Selecting a crystal by minimum optical phonon frequency from among crystals that contain zinc

Among 14 crystals that contain zinc, we look for one whose minimum optical phonon frequency lies within 4.00 cm⁻¹ of 110.35 cm⁻¹. The calculations use MACE at the MACE-MPA-0+D3(BJ) level, one candidate at a time.

For reference, the table below lists the bulk modulus of every candidate, taken from earlier calculations.

```
candidate           bulk modulus (GPa)
Zn5Hg3O8 (Pm)                    109.7
ZrZnAl2N4 (Pm)                   169.9
MgZnCdO3 (P3m1)                  110.9
Zn3Cd2HgSe6 (P3m1)                54.4
Zn2PbI6 (R3m)                     17.9
ScZn2Al3O8 (Cm)                  190.4
SrZn2O3 (Immm)                   127.0
Mg2ZnCd2S5 (Imm2)                 62.4
MgZnCdO3 (Cmc2_1)                112.0
ZnSnSe2 (R3m)                     29.3
MgZnCd2Se4 (P3m1)                 48.2
Zn3CdO4 (R3m)                    119.7
ZnCdSn2O6 (R3)                   142.9
ZnSn3O4 (Pmm2)                    41.8
```

Among crystals that contain zinc, a higher bulk modulus has mostly gone with a higher minimum optical phonon frequency in earlier results. The search uses this to decide which candidate to try. The calculation for Zn3CdO4, the first candidate, yields a minimum optical phonon frequency of 42.07 cm⁻¹. As the value falls short of the target, a crystal with a higher bulk modulus is chosen next. This is ZrZnAl2N4, at 169.9 GPa, and the result is 115.39 cm⁻¹. As the value exceeds the target, a crystal with a lower bulk modulus is chosen next. This is ZnCdSn2O6, at 142.9 GPa, and the result is 109.36 cm⁻¹. This crystal meets the target of 110.35 cm⁻¹, which concludes the search after three runs.